### Which biaxial strain in the (010) plane brings Ti3GeO8 (Cmmm) to the target band gap?

Here we search for the biaxial strain in the (010) plane at which the band gap of Ti3GeO8 (Cmmm) equals 1.492 eV to within 0.010 eV, using PBE in SIESTA. We can only run the calculation at -2.4, -1.2, 0, +1.2 and +2.4 %.

At 0 %, the first run gives 1.382 eV. The value is too low. With a single run we cannot yet tell the direction, so the next run is at -1.2 %, which gives 1.438 eV. Following a straight line through the last two runs, the target falls at about -2.4 %. So the next run is at -2.4 %, the nearest available setting, giving 1.486 eV. That is inside the tolerance for a target of 1.492 eV, so we stop after three runs.